## Worked solution: a target effective hole mass among crystals that contain lead

I want to find, among 10 crystals that contain lead, one with an effective hole mass of 0.361 mₑ within 0.050 mₑ. Each candidate is calculated separately with PBE in VASP.

The table below shows the band gap for every candidate, taken from earlier calculations.

```
candidate     structure  band gap (eV)
ZnPbTe2             R3m          0.689
CdPbSe2            R-3m          0.464
TiPbSO2            P4mm          1.090
Cs4Sn3PbI12        I4/m          0.855
CaHfTiPbO6      P-42_1m          1.941
ZrHf2Pb3O9           Pm          2.650
Ta2Sn2Pb4O13       Imm2          1.500
Pb2SeS             P3m1          1.274
Cs2GePbI6        P4/mmm          0.864
ZrTiPb2O6          Imm2          2.443
```

In earlier results for crystals that contain lead, the effective hole mass is mostly larger when the band gap is larger. This tells me which candidate to try.

I begin with Cs2GePbI6 and get an effective hole mass of 0.119 mₑ. Too low. I move to a larger band gap and choose Pb2SeS (1.274 eV), which gives 0.358 mₑ. This crystal meets the requirement, and the search ends.